This search looked for the biaxial strain in the (001) plane that brought the in-plane stress of Ti2N (I4_1/amd) to 3.771 GPa, within 0.400 GPa, using GFN1-xTB calculations in tblite 0.8.0. Runs were possible only at -2, -1, +1 and +2 %.

The search began at +1 %, which gave 1.942 GPa. The last value was too low. The next setting, +2 %, was taken from the side indicated by the fact that more stretching needs more tensile stress, and the run gave 3.537 GPa. This met the target within the tolerance. In all, two runs were made.